The task is to find which of 15 films that contain silicon has a work function of 5.02 eV, within 0.04 eV. We calculate the work function one candidate at a time with PBEsol in GPAW 26.7.0. The table below lists the mean nearest-neighbour distance of each candidate from earlier calculations.

\begin{tabular}{lrrr}
\hline
candidate & crystal structure & film & mean nearest-neighbour distance (Å) \\
\hline
Si5C3(010) & Cm & 4.8 Å & 1.80 \\
Si3Ge2C(100) & I-4m2 & 9.1 Å & 2.15 \\
TaMoSi2Ge2(100) & C2/m & 12.2 Å & 2.61 \\
CoSi2(110) & – & 8 Å, Si at the surface & 2.30 \\
Si2C(11-20) & P3m1 & 4.8 Å & 1.93 \\
HfCo2Si2(100) & I4/mmm & 7.4 Å & 2.32 \\
FeSiGe(010) & Ima2 & 5.7 Å & 2.29 \\
NiSi(010) & Pmmn & 9.8 Å & 2.31 \\
TiNiSi2(100) & Pmn2\_1 & 5.7 Å & 2.40 \\
Pt2SiGe(100) & Pmma & 9.8 Å & 2.45 \\
NiSi2P3(010) & Imm2 & 11.1 Å & 2.24 \\
HfTiSi2Ge2(100) & C2 & 8.7 Å & 2.57 \\
NiRu2Si2Ge(110) & P4/mmm & 6.3 Å & 2.45 \\
Si3C(11-20) & R3m & 5.0 Å & 1.98 \\
CaAlSi(11-20) & P-6m2 & 8.4 Å & 2.67 \\
\hline
\end{tabular}

Earlier results for films that contain silicon show that a larger mean nearest-neighbour distance mostly goes with a smaller work function. This guides the choice of the next candidate.

1. We start with Pt2SiGe(100), which gives 4.83 eV.
2. That is too low, so the next candidate has a smaller mean nearest-neighbour distance: NiSi(010), at 2.31 Å. It gives 4.98 eV.

This crystal fits the target of 5.02 eV, and the search stops here.